The task is to identify which of 10 crystals that contain indium reaches a formation energy of -0.284 eV/atom within 0.010 eV/atom. Calculations with PBE+D3(BJ) in GPAW treat one candidate at a time.

The table below lists the mean nearest-neighbour distance of every candidate, taken from earlier calculations.

```
candidate	structure	mean nearest-neighbour distance (Å)
In2Se2S	Cm	2.59
Zn3In2O6	P3m1	2.01
AlGa2In9Se12	P31m	2.60
GaInBiAs	Pmm2	2.62
InSbTe3	R3m	2.98
In4Te2SeS	Cm	2.70
GaInSe2	Pm	2.55
GaIn5Se6	Cm	2.61
GaIn3Te4	P3m1	2.75
GaInTeSe	P6_3mc	2.63
```

Among crystals that contain indium, a larger mean nearest-neighbour distance mostly goes with a higher formation energy, according to earlier results. The search makes use of this. The search starts with GaInSe2, whose formation energy comes out as -0.515 eV/atom. The result lies below the target. The search therefore moves to In4Te2SeS, whose mean nearest-neighbour distance is larger at 2.70 Å, and obtains -0.384 eV/atom. A straight line through the last two results places the target at a mean nearest-neighbour distance of about 2.81 Å. Of the remaining candidates, GaIn3Te4 comes closest with 2.75 Å, and it gives -0.272 eV/atom. Taken together with the rule that guided the search, the results so far place the mean nearest-neighbour distance of the wanted crystal between 2.70 Å and 2.75 Å. None of the untried candidates has a mean nearest-neighbour distance in that interval, so the search ends here after three runs. The closest result was that of GaIn3Te4, at -0.272 eV/atom.